The question here is at which biaxial strain in the (001) plane the in-plane stress of SnO2 (rutile) reaches -13.76 GPa, within 1.00 GPa. Calculations with rigid-ion Morse in LAMMPS are used to answer it. Only the settings -3, -1.5, +1.5 and +3 % can be used for the calculations.

We start at +3 %, which gives 10.94 GPa. With the result too high, the choice of the next setting follows from the fact that more stretching needs more tensile stress. Running -1.5 % gives -6.43 GPa.

From the last two runs, a linear estimate places the target near -3.4 %. The run at -3 %, the nearest available setting, gives -13.46 GPa. This meets the target: at -3 %, the value is -13.46 GPa. In total, three runs were needed.